### The share of Se replaced by S at which HfSnTe2Se2 (single layer) reaches a given lattice parameter b

The runs below search for the share of Se replaced by S that gives HfSnTe2Se2 (single layer) a lattice parameter b of 6.82 Å, allowing 0.01 Å either way. They were done with PET-OMat-S in UPET 0.3.1. The data set contains runs for 0, 25, 50, 75 and 100 %, and for no other settings.

The first setting tried is 0 %, and the result is 6.97 Å. The search started at one end of the available settings. That first value is too high, so the remaining candidates all lie on one side, and 50 % comes next. Its result is 6.87 Å. From a straight line through the last two points, the target lies at about 75 %. The run at 75 %, which is closest to that, gives 6.82 Å. Since this falls within the tolerance, the search is complete.